Question: which pressure gives Nb (bcc) a Fermi velocity of 5.754 ×10⁵ m/s, within 0.010 ×10⁵ m/s? It is answered by runs with vdW-DF-cx in SIESTA. At settings other than 0, 2, 4, 6 and 8 GPa, no runs are possible.

Run one is made at 0 GPa and gives 5.589 ×10⁵ m/s.

Result of the first run: too low, at an extreme setting. That leaves the settings on one side only. Next: 4 GPa, which gives 5.695 ×10⁵ m/s.

Next comes 6 GPa, the available setting nearest to 6.2 GPa, where a straight line through the last two runs reaches the target. It gives 5.748 ×10⁵ m/s.

Here the result meets the target of 5.754 ×10⁵ m/s within the tolerance, and the search is finished.